Calculations with PBE, performed in Quantum ESPRESSO, are used to find the share of Ga replaced by Al that brings the density of ZnGaTlO4 (R3m) to 7.18 g/cm³ within 0.02 g/cm³. The settings accessible to the calculations are restricted to 0, 33.3, 66.7 and 100 %.

The first calculation, at 0 %, gives 7.50 g/cm³. With the first run placed at the extreme setting and its value too high, all remaining candidates lay on one side. Of these, 33.3 % was calculated next and yielded 7.35 g/cm³. A linear estimate from the last two runs places the target at about 71 %. The calculation is therefore performed at 66.7 %, the closest available setting, and yields 7.18 g/cm³. The result therefore agrees with the target of 7.18 g/cm³ within the tolerance, so no further runs were made. In total, three runs were required.

The runs are summarized below in chronological order.

\begin{tabular}{lr}
\hline
share replaced (\%) & density (g/cm³) \\
\hline
0 & 7.50 \\
33.3 & 7.35 \\
66.7 & 7.18 \\
\hline
\end{tabular}